The target is a minimum direct gap of 4.11 eV, within 0.20 eV, among 12 crystals of three elements. Calculations with revPBE in GPAW 26.7.0 were done for one candidate at a time. All structures had first been relaxed with LDA, and these relaxed structures were then used for the calculations.

The table below gives the mean atomic mass of every candidate, which was known beforehand.

```json
[
  {"candidate": "LiNbO3", "structure": "R-3c", "mean atomic mass (u)": 30},
  {"candidate": "CuAuO", "structure": "Cmme", "mean atomic mass (u)": 92},
  {"candidate": "BaTiO3", "structure": "cubic perovskite", "mean atomic mass (u)": 47},
  {"candidate": "In3AsP2", "structure": "Imm2", "mean atomic mass (u)": 80},
  {"candidate": "CdPbS2", "structure": "R3m", "mean atomic mass (u)": 96},
  {"candidate": "LiGaO2", "structure": "Pna2_1", "mean atomic mass (u)": 27},
  {"candidate": "LuAlO3", "structure": "R32", "mean atomic mass (u)": 50},
  {"candidate": "HgPbS2", "structure": "R3m", "mean atomic mass (u)": 118},
  {"candidate": "Li2BrCl", "structure": "R-3m", "mean atomic mass (u)": 32},
  {"candidate": "Si2GeN4", "structure": "P2_1/m", "mean atomic mass (u)": 26},
  {"candidate": "ZnCdSe2", "structure": "R3m", "mean atomic mass (u)": 84},
  {"candidate": "AlGaO3", "structure": "R32", "mean atomic mass (u)": 29}
]
```

For crystals of three elements, earlier results suggest that a higher mean atomic mass usually goes with a smaller minimum direct gap. This trend helped to decide which candidate to try next. For the first candidate, In3AsP2, the minimum direct gap is 0.53 eV. The value is below the target, so the next candidate has a lower mean atomic mass. This is Si2GeN4 (26 u), which gives 4.07 eV. This is within the tolerance, so this crystal is the one that was being looked for.